Among 8 crystals of three elements, a crystal with a Young's modulus of 85 GPa, within 3 GPa, was sought. Candidates were calculated one after another using WC in SIESTA.

For each candidate, mean nearest-neighbour distance was available from earlier calculations and is shown here.

```
candidate  structure  mean nearest-neighbour distance (Å)
ZrTaC2        P4/mmm                                 2.27
GaAlSb2         P3m1                                 2.67
AlGa2As3       I-4m2                                 2.47
TlCuTe2        P-4m2                                 2.67
Cs2BrCl      Heusler                                 3.59
InAu2Sn        P-6m2                                 2.83
MgZnS2          P3m1                                 2.37
SrLi4N2     I4_1/amd                                 2.08
```

In earlier results for crystals of three elements, a lower Young's modulus was mostly found where the mean nearest-neighbour distance was larger. This trend guided the search.

The search began with InAu2Sn, whose Young's modulus came out as 40 GPa. The value was too low. The search moved to a smaller mean nearest-neighbour distance with TlCuTe2 (2.67 Å), which gave 41 GPa. The result was below the target, so the next candidate had a smaller mean nearest-neighbour distance. This was MgZnS2 (2.37 Å), which gave 58 GPa. To bring the value up toward the target, ZrTaC2 was taken next for its smaller mean nearest-neighbour distance of 2.27 Å. The result was 510 GPa. The search ended without a match. Based on the results so far and the rule that guided the search, the wanted crystal was expected to have a mean nearest-neighbour distance between 2.27 Å and 2.37 Å, but none of the untried candidates fell in that range. The closest result was that of MgZnS2, at 58 GPa.